At which strain along [001] under uniaxial stress does the band gap of HfNiSi (half-Heusler) reach 0.729 eV, within 0.006 eV? We answer this with PBE calculations in FLEUR. The atomic positions and cells had been relaxed with PBEsol before these runs. Only a fixed set of settings can be used. These are 0, +0.75, +1.5 and +2.25 %.

We begin with 0 % and obtain 0.739 eV. The first setting lies at the end of the range. Its value is too high. So the search continues on the one side that is left, with +1.5 %. This gives 0.684 eV. The target lies between the results at 0 % and +1.5 %. So we try +0.75 %, which lies between them. It gives 0.711 eV. The search ends without a match. The settings 0 % and +0.75 % are next to each other, and 0.729 eV lies between their results. Both miss the tolerance. 0 % comes closest, at 0.739 eV. Linear interpolation between the two gives about +0.27 %.